Pressure required for a target lattice parameter a in YTaPb2O6 (P4/mmm)

The question addressed is at which pressure the lattice parameter a of YTaPb2O6 (P4/mmm) comes to 4.18 Å, within 0.01 Å. It is answered with PET-OMat-S calculations in UPET. The available settings are limited to 0, 4, 8 and 12 GPa.

A first run is made at 0 GPa and gives 4.22 Å.

The value obtained so far is too high. Since pressure usually shortens the lattice parameters, 8 GPa was run next, and 4.15 Å was obtained.

A straight-line estimate through the last two points gives about 4.6 GPa. The nearest available setting is 4 GPa, and it yields 4.18 Å.

This lies within the tolerance of the target, and the search is stopped here.